### Pressure as a route to a target minimum direct gap in Si3Ge (P3m1)

This search looks for the pressure at which the minimum direct gap of Si3Ge (P3m1) equals 1.48 eV, to within 0.01 eV. All runs are done with HSE06 in VASP. Before these calculations, the structures had been relaxed with PBEsol. Only 0, 2, 4 and 8 GPa are possible as settings for the runs.

The first run, at 0 GPa, gives 1.41 eV. The first result, from a setting at the edge of the range, falls short of the target. What is left lies on one side of that setting. The run with 2 GPa follows, and its result is 1.48 eV. This is within tolerance: 1.48 eV at 2 GPa. The search stops here, after two runs.